## Finding the pressure that gives AgInTe2 (I-42d) the wanted minimum optical phonon frequency

At which pressure does the minimum optical phonon frequency of AgInTe2 (I-42d) reach 13 cm⁻¹, within 1 cm⁻¹? We answer this with calculations using PET-MAD-S 1.6 in UPET 0.3.1. The available settings are 0, 0.5, 1, 1.5 and 2 GPa, and runs can only be done at these values.

Our first run is at 1 GPa. It gives 21 cm⁻¹.
Since the value is too high and we do not yet know which way to go, we add a run at 2 GPa, which gives 13 cm⁻¹.
The run at 2 GPa gives 13 cm⁻¹, which meets the target. We can stop here, after two runs.